At which thickness of a film with (11-20) faces does the surface energy of ScAlN2 (P3m1) reach 1.381 J/m², within 0.009 J/m²? Calculations with PBE in VASP 6.6.1 answer this. We can run at 5, 6.7, 8.3 and 10 Å and at no other setting.

Starting at 6.7 Å, we obtain 1.399 J/m².

This exceeds the target, but a single run cannot show the direction. At 5 Å, the second run yields 1.537 J/m².

That moved away from the target. Going the other way, to 8.3 Å, gives 1.376 J/m².

This lies close enough to the target of 1.381 J/m², and the search is complete after three runs.

All runs, in the order made:

| thickness (Å) | surface energy (J/m²) |
|---|---|
| 6.7 | 1.399 |
| 5 | 1.537 |
| 8.3 | 1.376 |